The question here concerns TaP (WC type): for what biaxial strain in the (0001) plane is its density equal to 10.840 g/cm³, within 0.030 g/cm³? I address it with PBE, as implemented in GPAW. The available data are limited to the settings -1.2, 0, +1.2 and +2.4 %.

A first calculation at 0 % yields 11.024 g/cm³. The search has so far produced a value that is too high. As stretching a crystal usually lowers its density, the setting to try next is +2.4 %. Its result is 10.688 g/cm³.

The straight line through the previous two results meets the target near +1.3 %. I chose +1.2 % as the closest setting and obtained 10.856 g/cm³. With this result inside the tolerance, no further runs are needed. The search took three runs.